Which of 10 films that contain calcium has a work function of 1.49 eV, within 0.10 eV? We answer this one candidate at a time. Each calculation uses PBE in SIESTA 5.4.2. From earlier calculations we have the following mean nearest-neighbour distances.

```
candidate          crystal structure                     film  mean nearest-neighbour distance (Å)
CaSi(001)                       Cmcm                    7.7 Å                                 2.76
Sr6CaY(111)                        –   14 Å, Y at the surface                                 3.84
Ca3Sc2Si5(001)                     –  10 Å, Sc at the surface                                 2.70
Sr3Ca(111)                         –  14 Å, Ca at the surface                                 3.95
Ca2LaY(0001)                       –   9 Å, Ca at the surface                                 3.55
Ca3Co6Ge2As4(101)                  –  11 Å, Ge at the surface                                 2.42
Ca3Au(100)                      Pnma                    7.8 Å                                 3.15
CaAlSi(11-20)                  P-6m2                   16.8 Å                                 2.70
BaCaMg4(10-10)                     –  11 Å, Ba at the surface                                 3.22
Ba6Ca4Pd5O15(100)                  –  10 Å, Ca at the surface                                 2.20
```

The choice rests on earlier results for films that contain calcium. There, a larger mean nearest-neighbour distance mostly comes with a smaller work function.

1. The first candidate is Ca3Co6Ge2As4(101). Its work function comes out as 4.44 eV.
2. The result lies above the target. So we move to a larger mean nearest-neighbour distance. Sr6CaY(111), with 3.84 Å, gives 1.24 eV.
3. The last two results define a straight line. It reaches the target at a mean nearest-neighbour distance of roughly 3.73 Å. The nearest candidate left is Ca2LaY(0001), at 3.55 Å, which gives 1.78 eV.

The search ends without a match. The results so far and the search rule place the wanted crystal at a mean nearest-neighbour distance between 3.55 Å and 3.84 Å. None of the untried candidates lies in that range. The closest result is that of Sr6CaY(111), at 1.24 eV.